Search among films with (10-10) faces for a target maximum atomic spin moment

We require a crystal, from 12 films with (10-10) faces, whose maximum atomic spin moment is 3.542 μB (tolerance 0.070 μB). Each candidate is calculated in turn with GPAW at the PBEsol level. The crystal structures were relaxed beforehand with PBE. Earlier calculations give the following values of density of states near the Fermi level for the candidates.

<table>
<tr><th>candidate</th><th>crystal structure</th><th>film</th><th>DOS within 0.2 eV of the Fermi level (states/eV per atom)</th></tr>
<tr><td>Ta4V2C3(10-10)</td><td>–</td><td>8 Å, V at the surface</td><td>0.7</td></tr>
<tr><td>MnBi(10-10)</td><td>NiAs type</td><td>11.2 Å</td><td>0.5</td></tr>
<tr><td>NbMnAs2(10-10)</td><td>–</td><td>9 Å, As at the surface</td><td>0.8</td></tr>
<tr><td>Co4Rh(10-10)</td><td>–</td><td>11 Å, Rh at the surface</td><td>1.0</td></tr>
<tr><td>Nb3Mn3Sn2As4(10-10)</td><td>–</td><td>9 Å, Sn at the surface</td><td>0.9</td></tr>
<tr><td>Mn3Bi2P(10-10)</td><td>–</td><td>11 Å, P at the surface</td><td>0.5</td></tr>
<tr><td>Nb3Mn3Bi2As4(10-10)</td><td>–</td><td>9 Å, Bi at the surface</td><td>0.8</td></tr>
<tr><td>Nb3Mn3As4P2(10-10)</td><td>–</td><td>9 Å, P at the surface</td><td>0.8</td></tr>
<tr><td>Co(10-10)</td><td>hcp</td><td>13.0 Å</td><td>0.9</td></tr>
<tr><td>CoCu(10-10)</td><td>NiAs type</td><td>4.3 Å</td><td>0.9</td></tr>
<tr><td>MnSb(10-10)</td><td>NiAs type</td><td>7.1 Å</td><td>0.6</td></tr>
<tr><td>FePt(10-10)</td><td>R-3m</td><td>4.7 Å</td><td>0.9</td></tr>
</table>

For films with (10-10) faces, previous results indicate that the maximum atomic spin moment is mostly smaller where the density of states near the Fermi level is higher. The choice of the next candidate follows this trend.

First candidate: Nb3Mn3Sn2As4(10-10), giving a maximum atomic spin moment of 3.230 μB.

This is below the target, so a crystal with a lower density of states near the Fermi level was chosen next: NbMnAs2(10-10), whose density of states near the Fermi level is 0.8 states/eV per atom. It gives 3.270 μB.

The value falls short of the target. We therefore moved to Ta4V2C3(10-10), whose density of states near the Fermi level is lower at 0.7 states/eV per atom, and obtained 1.191 μB.

The result for Ta4V2C3(10-10) moved away from the target, contrary to the rule of thumb, so the density of states near the Fermi level is not the only factor at work. Next comes MnBi(10-10), chosen for its lower density of states near the Fermi level of 0.5 states/eV per atom because the last result was too low, and it yields 3.585 μB.

That identifies the crystal sought. The search is complete after four runs.